The search is for a crystal among 12 crystals that contain oxygen whose density is 7.465 g/cm³ within 0.100 g/cm³. Calculations with r2SCAN in the unnamed code are done for one candidate at a time. Values of mean atomic mass are known in advance for all candidates and are shown below.

```
candidate            structure  mean atomic mass (u)
ZrHf3O8                   P2/m                 62.89
Cu8Se3O                  F-43m                 63.44
K2TaNbO6                    Pm                 44.80
BaNb2O6                  P-31m                 46.57
SrCu4PbO4                I-4m2                 61.30
YScO3                       Cm                 36.37
LaLuY2O6                 I-42m                 58.77
ScNbSn2O6               P4/mmm                 47.13
Ba2Sr2RuMoO8              Amm2                 55.35
YNbO4                   P4/nbm                 40.97
Y2Hf2O7                  Fd-3m                 58.80
SrPbO3        cubic perovskite                 68.56
```

Earlier results for crystals that contain oxygen indicate that those with a higher mean atomic mass mostly have a higher density, and the choice was guided by this.

A first calculation for K2TaNbO6 yields 5.792 g/cm³. Too low a value is obtained, so the search moves to a higher mean atomic mass. Y2Hf2O7, at 58.80 u, gives 7.514 g/cm³. The search therefore stops here, since this is the crystal that was sought.